Aim: to find the biaxial strain in the (0001) plane at which the strain normal to the plane of In6WO12 (R-3) reaches −1.24 %, within 0.10 %. Method: PBEsol calculations in Quantum ESPRESSO. No setting other than -1.5, -0.75, +0.75 and +1.5 % can be used in the runs.

The first run is made at −0.75 % and gives 0.68 %.

The current result is too high. It is known that a crystal that is stretched in a plane usually gets thinner across it, so the search moves to +1.5 %, where the value is −1.28 %.

With this result inside the tolerance, the search is concluded.